**Setting the ionisation energy of Al2AsP (R3m) by adjusting the thickness of a film with (11-20) faces**

The task is to find the thickness of a film with (11-20) faces at which Al2AsP (R3m) has an ionisation energy of 5.97 eV, to within 0.02 eV. The ionisation energy is calculated with HSE06@PBE in GPAW. The geometry of each crystal was taken from a previous relaxation with PBEsol. Runs are possible at 3.9, 7.9, 11.8 and 15.8 Å and at no other setting.

The first run, at 3.9 Å, gives 6.28 eV. Next comes 11.8 Å, which gives 5.92 eV. It is chosen because the first run, made at the extreme setting, gave a value that was too high, so only settings on the opposite side are left to try. Between 3.9 Å and 11.8 Å the value passes the target, so 7.9 Å is chosen next. The result is 5.96 eV. This is within the tolerance of the target, so the search ends here.